## Searching crystals of the WC type for a target density

In this example we had 11 crystals of the WC type and wanted to find one with a density of 12.9 g/cm³, within 0.5 g/cm³. We calculated the density with RPBE in SIESTA, one candidate at a time. For every candidate, the mean atomic mass was known in advance. It is given in the table below.

| candidate | mean atomic mass (u) |
|---|---|
| InAg | 111.3 |
| HfN | 96.2 |
| MoC | 54.0 |
| SiC | 20.0 |
| NbN | 53.5 |
| TaN | 97.5 |
| AgRu | 104.5 |
| AlN | 20.5 |
| AlCu | 45.3 |
| AgIr | 150.0 |
| WC | 97.9 |

From earlier results we knew that, for crystals of the WC type, the density mostly rose with the mean atomic mass. So when we needed a higher density, we looked at candidates with a higher mean atomic mass.

We started with NbN. Its density was 8.0 g/cm³. The last value was too low, so we looked for a higher mean atomic mass. With 97.9 u, WC fit, and it gave 15.3 g/cm³. The last two results defined a straight line, which met the target at a mean atomic mass of about 83.3 u. We chose HfN (96.2 u) as the closest match and obtained 13.0 g/cm³. This was the crystal we had been looking for, so the search stopped here.